Among 14 films with (001) faces, one with a surface energy of 0.96 J/m² (tolerance 0.04 J/m²) is sought. Each candidate is calculated separately, rigid-ion Morse in LAMMPS. From earlier calculations, the mean nearest-neighbour distance of each candidate is known:

| candidate | crystal structure | film | mean nearest-neighbour distance (Å) |
|---|---|---|---|
| SrZnO2(001) | Pnma | 5.6 Å | 2.029 |
| Sc2SnO5(001) | Cmcm | 15.7 Å | 2.014 |
| Al2Si2O7(001) | C2/c | 8.8 Å | 1.606 |
| MgSiO3(001) | Pnma | 7.2 Å | 1.799 |
| LiAlO2(001) | P4_12_12 | 4.7 Å | 1.720 |
| MnO(001) | rock salt | 8.9 Å | 2.219 |
| Ba2MnO3(001) | C2/c | 12.7 Å | 2.256 |
| ZrSiO4(001) | I4_1/a | 10.5 Å | 1.718 |
| GeSnO4(001) | P2_1/c | 9.8 Å | 1.839 |
| SrCoGe2O6(001) | C2/c | 10.5 Å | 1.823 |
| ScAlO3(001) | C2/m | 12.8 Å | 1.888 |
| Mg3Zn2O5(001) | Immm | 22.5 Å | 2.077 |
| MgSn2O5(001) | Cmcm | 5.1 Å | 1.938 |
| ZrTiO4(001) | P2/c | 7.7 Å | 1.936 |

In earlier results for films with (001) faces, mean nearest-neighbour distance and surface energy mostly move in opposite directions: a larger mean nearest-neighbour distance goes with a lower surface energy. The next candidate is chosen on that basis. Starting with Sc2SnO5(001): 1.38 J/m². Above target. Next is Ba2MnO3(001), with a larger mean nearest-neighbour distance of 2.256 Å: 0.88 J/m². A straight line through the last two results puts the target at a mean nearest-neighbour distance of about 2.217 Å. Nearest remaining: MnO(001) (2.219 Å), which gives 0.96 J/m². The result is close enough to 0.96 J/m², and the search ends with this crystal.